At which strain along [010] under uniaxial stress does the band gap of SiO2 (Cc) reach 5.43 eV, give or take 0.01 eV? Calculations with rev-vdW-DF2 in CP2K can answer that. Only -3.6, -2.4, -1.2 and 0 % are available as settings for the runs.

To begin with, a run at -3.6 % gives 5.52 eV.

The opening run sat at one end of the range of settings, and its value was too high. With only one direction left to explore, we move to -2.4 %, which produces 5.50 eV.

That step went the right way but not far enough, so the next run is at 0 %, further on. It gives 5.43 eV.

This is close enough to the target of 5.43 eV, and the search stops.